## Finding the strain along [001] under uniaxial stress at which ZnSnPbSe4 (I-4) reaches a chosen band gap

The task is to find the strain along [001] under uniaxial stress at which ZnSnPbSe4 (I-4) has a band gap of 0.89 eV, to within 0.01 eV, using calculations with r2SCAN in the unnamed code. The set of possible settings is fixed: runs can be made at -2, -1, 0, +1 and +2 %, but not at any other value.

We begin with a run at 0 %, which gives 0.86 eV. This is too low, and from a single run we cannot tell which way to go, so we make a second run at -1 %. It gives 0.84 eV. This step took us the wrong way. On the other side, at +1 %, the calculation gives 0.89 eV. This result is within the tolerance, which completes the search.